At which pressure does the minimum direct gap of Al6Sb2As3P (P3m1) reach 0.37 eV, within 0.01 eV? We answer this with PBE calculations in Quantum ESPRESSO 7.5. We can run the calculations only at 0, 2, 4 and 6 GPa.

We begin with 6 GPa, which gives 0.57 eV. Our first run sits at an extreme setting, and its value comes out too high. Only settings on one side remain, so we try 2 GPa next, which gives 0.45 eV. The linear estimate from the last two runs points to about -0.7 GPa, so we run the nearest setting, 0 GPa, and get 0.37 eV. The result falls within the tolerance, and we stop after three runs.

For reference, the next table shows each run from this page in the order in which it was made.

| pressure (GPa) | minimum direct gap (eV) |
|---|---|
| 6 | 0.57 |
| 2 | 0.45 |
| 0 | 0.37 |